The aim is the pressure at which HfTiSe4 (P-4m2) has a volume per atom of 21.263 Å³ (tolerance 0.070 Å³). Runs were done with PBE in VASP 6.6.1. There are no runs outside 0, 2, 4 and 6 GPa, so intermediate settings cannot be checked.

A first run at 2 GPa yields 22.212 Å³. The value so far is too high. Since pressure lowers the volume per atom, the next setting to try is 6 GPa, which gives 21.299 Å³. That is close enough to 21.263 Å³ to be within the tolerance, so no further runs are needed.